## Finding the strain along [1-100] under uniaxial stress that gives AlGa4In3Se8 (P3m1) a wanted minimum direct gap

At which strain along [1-100] under uniaxial stress does AlGa4In3Se8 (P3m1) have a minimum direct gap of 0.54 eV, within 0.01 eV? We answer this question with PBE+D3(BJ) calculations in VASP. For this question, the available settings are -1, 0, +1 and +2 %, and we cannot compute any values in between.

The first run, at 0 %, gives 0.62 eV. This is too high, and one run does not show which way to move, so we make a second run at -1 %. It gives 0.70 eV.

From a linear estimate based on the last two runs, we expect the target near +1.0 %. We run at +1 %, the closest available setting, and obtain 0.54 eV. The result falls within the tolerance, so no further run is needed.